**Finding the share of Al replaced by In that gives AlN (zinc blende) a chosen Poisson's ratio**

This section looks for the share of Al replaced by In that gives AlN (zinc blende) a Poisson's ratio of 0.32, allowing a tolerance of 0.01. The calculations were carried out with optB88-vdW in SIESTA 5.4.2. For this part of the report, the only settings that could be modelled were 0, 25, 50, 75 and 100 %.

The first run, at 50 %, gives 0.29. Since this is too low and a single run gives no direction, a second run followed at 0 %, giving 0.24.

A linear estimate based on the last two runs gives about 80 %. The nearest available setting is 75 %, and there the result is 0.30. Moving in the same direction but further, to 100 %, gives 0.32. As this falls within the tolerance, no further runs were needed.